For SnCO4 (Cc), the biaxial strain in the (001) plane is sought that brings the volume per atom to 12.081 Å³, within 0.030 Å³, using PBEsol calculations in GPAW. The accessible settings are limited to -2, -1, 0, +1 and +2 %.

Starting at 0 %, the value is 11.920 Å³. It is known that stretching a crystal usually gives it more volume. The value so far is too low, so the search continues with +2 %, which yields 12.291 Å³. A straight line through the last two runs reaches the target at about +0.9 %. The nearest available setting, +1 %, gives 12.101 Å³. This matches the target within the tolerance. The search ends here, after three runs.